Which of the crystals that contain antimony has the wanted volume per atom

Which of these 13 crystals that contain antimony reaches a volume per atom of 23.726 Å³, to within 0.500 Å³? Candidates were calculated one by one, PBEsol in VASP.

Known beforehand for each candidate is its mean atomic mass:

\begin{tabular}{lr}
\hline
candidate & mean atomic mass (u) \\
\hline
BSi2Sb (I-42d) & 47 \\
Rh2SbSe8 (P-1) & 87 \\
Na3SbAs2I2 (Fmm2) & 74 \\
Mg3SbAs (C2/m) & 54 \\
CdSb (Pbca) & 117 \\
PtBiSb (R3) & 175 \\
Sb2POF (P4/nmm) & 62 \\
NaSbO2 (C2/c) & 44 \\
Sr3Al6In2CdSb3 (P31m) & 75 \\
In4SbAs3 (Cm) & 101 \\
ScGe2SbTe2 (P4mm) & 95 \\
AlGa3In4Sb8 (I-4m2) & 104 \\
AlIn2BSb2As2 (Amm2) & 83 \\
\hline
\end{tabular}

In crystals that contain antimony, the mean atomic mass and volume per atom have mostly moved together in earlier results: a higher mean atomic mass, a larger volume per atom. That is used to pick the next candidate.

1. Starting with BSi2Sb, the volume per atom comes out as 18.298 Å³.
2. Too low, so next a crystal with a higher mean atomic mass: AlIn2BSb2As2 (83 u), which gives 25.568 Å³.
3. Fitting a line through the last two results gives a mean atomic mass of roughly 74 u. Of the remaining crystals, Na3SbAs2I2 comes closest with 74 u, and gives 29.642 Å³.
4. Na3SbAs2I2 goes the wrong way relative to the trend. Mean atomic mass alone does not decide the outcome. Since the value is too high, a lower mean atomic mass is needed. Mg3SbAs, with 54 u, gives 23.517 Å³.

That is close enough to 23.726 Å³ to be within the tolerance, so this crystal is the one sought.